Matching a target band gap within a set of crystals that contain germanium

Calculations with MVS in VASP 6.6.1, performed for one candidate at a time, were used to find which of 10 crystals that contain germanium has a band gap of 4.07 eV, within 0.20 eV. For the geometries, we relied on an earlier relaxation with r2SCAN. For every candidate, the mean atomic mass is available beforehand, as listed below.

| candidate | structure | mean atomic mass (u) |
|---|---|---|
| GeSn3O8 | C2/m | 46.4 |
| MgGeO3 | Cmcm | 29.0 |
| NbRhGe | half-Heusler | 89.5 |
| WMoSi2Ge2 | Amm2 | 80.2 |
| Si2GeO6 | C2 | 25.0 |
| Si3Ge4Pb | R3m | 72.7 |
| TaMoSi2Ge2 | Amm2 | 79.7 |
| Si3Ge4Sn | R3m | 61.7 |
| Si3Ge4C | R3m | 48.3 |
| PdGe | Pnma | 89.5 |

For crystals that contain germanium, earlier results indicate that the band gap is mostly smaller where the mean atomic mass is higher. This served as a guide in the search.

For Si3Ge4Pb, the first candidate, the calculated band gap is 0.00 eV. Being too low, the value calls for a lower mean atomic mass. For Si2GeO6, with 25.0 u, the result is 6.06 eV. From the last two results, a straight line meets the target at a mean atomic mass of roughly 40.7 u. Among those left, GeSn3O8 is nearest with 46.4 u, and its result is 2.15 eV. Assuming a linear relation between the last two points, the target corresponds to a mean atomic mass of roughly 35.9 u. Among the candidates left, MgGeO3 is closest at 29.0 u, and it yields 4.15 eV. With this result within the tolerance, the crystal meets the target of 4.07 eV, and no further candidates were examined.